## Which of the crystals of space group C2 has the wanted formation energy?

Among 10 crystals of space group C2, the one with a formation energy of -2.2112 eV/atom is to be found, to within 0.1000 eV/atom. The candidates are calculated one at a time in Quantum ESPRESSO 7.5 with PBEsol. Before the search is started, the mean atomic mass is known for every candidate, as shown below.

| candidate | mean atomic mass (u) |
|---|---|
| AlInCu2W4O16 | 52.51 |
| In5Sb2AsN2 | 92.06 |
| Nb2VCN2 | 46.13 |
| SiGeS2O2 | 32.81 |
| RhRu | 101.99 |
| ScGaSi2O7 | 25.71 |
| Ca2SiGeSn2O10 | 36.14 |
| In5As2P3 | 81.69 |
| SiSnSe4 | 77.11 |
| Si2Ge3PbN8 | 42.38 |

From earlier results it is known that, for crystals of space group C2, the formation energy is mostly higher when the mean atomic mass is higher. This rule, which is limited to crystals of space group C2, is followed here. The search is started with ScGaSi2O7. Its formation energy comes out as -2.8285 eV/atom. The value is too low. The next candidate is therefore Si2Ge3PbN8, whose mean atomic mass of 42.38 u is higher, and -0.2377 eV/atom is found for it. A straight line through the last two results puts the target at a mean atomic mass of about 29.68 u. Of the remaining candidates, SiGeS2O2 comes nearest, with 32.81 u, and gives -1.3278 eV/atom. The search ends without a match. From the results obtained so far and the rule used to guide the search, the wanted crystal is expected to have a mean atomic mass between 25.71 u and 32.81 u, but none of the untried candidates falls in that range. The closest result, -2.8285 eV/atom, was obtained for ScGaSi2O7.